### Searching crystals that contain tellurium for a wanted band gap

I looked for a band gap of 0.5 eV, within 0.1 eV, among 11 crystals that contain tellurium. Each candidate was calculated in turn, using r2SCAN+rVV10 in the unnamed code.

From earlier calculations, the candidates have the following volumes per atom.

\begin{tabular}{lr}
\hline
candidate & volume per atom (Å³) \\
\hline
Pt3Te4 (R-3m) & 23.691 \\
Te2C (Cmce) & 33.380 \\
Ti3Te4 (R-3m) & 25.809 \\
TiMoTeSeS2 (P3m1) & 21.064 \\
Pb6Te3SeS2 (Pmmm) & 30.912 \\
Te2C (R-3c) & 33.799 \\
Hg6Te3SeS2 (Pmmm) & 24.729 \\
PbTe (rock salt) & 34.160 \\
Te2C (Pa-3) & 35.266 \\
Te2C (CdI2 type) & 21.052 \\
Te2C (Pbcn) & 34.108 \\
\hline
\end{tabular}

Among crystals that contain tellurium, a larger volume per atom mostly goes with a larger band gap. That guides the choice here.

1. The first candidate was Pt3Te4. Its band gap came out at 0.0 eV.
2. Too low. Next was Pb6Te3SeS2, with a larger volume per atom of 30.912 Å³. The result was 0.2 eV.
3. The value was too low, so the next candidate needed a larger volume per atom. Te2C (Pbcn) has 34.108 Å³. Its result was 0.9 eV.
4. From the last two results, a linear estimate suggests a volume per atom of about 32.282 Å³. So I ran Te2C (Cmce), whose volume per atom of 33.380 Å³ is closest. That gave 0.5 eV.

That matches 0.5 eV within the tolerance. This is the one. It took four runs.